The question is which pressure brings the lattice parameter c of Lu2Si2O7 (C2/m) to 4.680 Å, within 0.007 Å. Calculations with PBE0-1/3 in the unnamed code answer it. Runs are available only at 0, 4, 8, 12 and 16 GPa.

The search begins at 0 GPa, with a result of 4.717 Å. Current result: too high. Because pressure usually shortens the lattice parameters, the search moves to 4 GPa. Result: 4.676 Å. The target is 4.680 Å, and this result is within tolerance. The search ends after two runs.